At what biaxial strain in the (0001) plane does Ba2LaTaO6 (R-3) reach a mean nearest-neighbour distance of 2.2135 Å, to within 0.0020 Å? I run PBE calculations in GPAW to answer that. I can run the calculations at 0, +1, +2 and +3 % and at no other settings.

The first run, at 0 %, gives 2.2030 Å.

The value so far is too low. Since stretching a crystal usually moves its atoms apart, I move to +1 %, which gives 2.2136 Å.

This meets the target 2.2135 Å within the tolerance, so no further runs are needed.